To find the pressure at which Ba3SrH6Se12N2 (P-6) has a lattice parameter c of 8.879 Å (within 0.030 Å), I ran a series of r2SCAN calculations with the unnamed plane-wave code. Only 0, 2, 4 and 8 GPa are available as settings for the runs.

The first run, at 0 GPa, gives 9.091 Å. The value so far is too high, and since pressure usually shortens the lattice parameters, the next setting to try is 2 GPa, which gives 8.863 Å. The result is within the tolerance, which ends the search after two runs.